Task: find which of 12 crystals of space group I4mm that contain silver has a mean nearest-neighbour distance of 2.4843 Å, within 0.0090 Å. The mean nearest-neighbour distance is calculated for one candidate at a time, with PET-OMAD-S in UPET. The search starts from the known mean atomic mass of each crystal, listed here.

```
candidate,mean atomic mass (u)
AlCoAg,65
Na4Ag4TeSe2S,70
AlCu2Ag2,74
In2Ag2Au,128
CuAgAu,123
CuAgSn,97
AlCuAg,66
InCuAg,95
CuAgRu,91
Zr4Ag4Si3Ge5,78
GaCuAg,80
SrAgGe3,83
```

Earlier results for crystals of space group I4mm that contain silver show that a higher mean atomic mass mostly goes with a larger mean nearest-neighbour distance. This guides the choice. We start with GaCuAg. Result: 2.5916 Å. Too high. We choose AlCoAg, with a lower mean atomic mass of 65 u. It gives 2.4863 Å. This is the crystal that was looked for. The search ends after two runs.